To find the pressure giving PbS (Cmcm) a lattice parameter b of 11.25 Å (tolerance 0.04 Å), a series of r2SCAN+rVV10 calculations was carried out in VASP 6.6.1. The settings open to calculation are limited to 0, 2, 4, 6 and 8 GPa.

At 2 GPa, the first calculation gives 11.46 Å. At this stage the result is too high. It is known that pressure usually shortens the lattice parameters, so the search moved to 6 GPa, which gave 11.12 Å. A linear estimate from the last two runs puts the target at roughly 4.5 GPa. The closest setting available is 4 GPa, and it gives 11.27 Å. As this is within the tolerance around the target, the search ends.